**Selecting from crystals of four elements by Young's modulus**

We look among 12 crystals of four elements for one with a Young's modulus of 56.9 GPa, within 7.0 GPa. The candidates are calculated one after the other with PET-OMat-S, using UPET 0.3.1. The table below lists the mean nearest-neighbour distance of each candidate, taken from earlier calculations.

| candidate | structure | mean nearest-neighbour distance (Å) |
|---|---|---|
| Ti2V2NiSi3 | Pm | 2.43 |
| TaNb2MoAs8 | Pm | 2.62 |
| Mg5TeSe2S2 | R3m | 2.54 |
| AlNiPtAs | Pmn2_1 | 2.46 |
| Sr4H4Br3Cl | I4mm | 2.73 |
| Al4NiRhRu2 | Pmm2 | 2.54 |
| PtIr2RuSi8 | Pmm2 | 2.46 |
| Ba2ZrTiO6 | P4mm | 2.20 |
| In3Cu3AgSn | Pmm2 | 2.67 |
| Mg3Zn2CdS6 | P3m1 | 2.42 |
| In4CuAuSn4 | C2 | 2.80 |
| Sr10As5Br4Cl | R-3m | 3.15 |

Since earlier results for crystals of four elements show the Young's modulus mostly to be lower when the mean nearest-neighbour distance is larger, the candidates are chosen with this in mind. The first candidate is Ti2V2NiSi3, whose Young's modulus comes out as 206.8 GPa. As the result lies above the target, the next choice is In4CuAuSn4, with a larger mean nearest-neighbour distance of 2.80 Å. It gives 36.0 GPa. From the last two results, a straight line suggests a mean nearest-neighbour distance of about 2.75 Å. The remaining candidate closest to this is Sr4H4Br3Cl (2.73 Å), giving 46.6 GPa. The last two results, taken on a straight line, point to a mean nearest-neighbour distance of about 2.66 Å. We therefore take In3Cu3AgSn, whose mean nearest-neighbour distance of 2.67 Å is nearest, and obtain 55.6 GPa. This crystal meets the requirement, and the search is complete.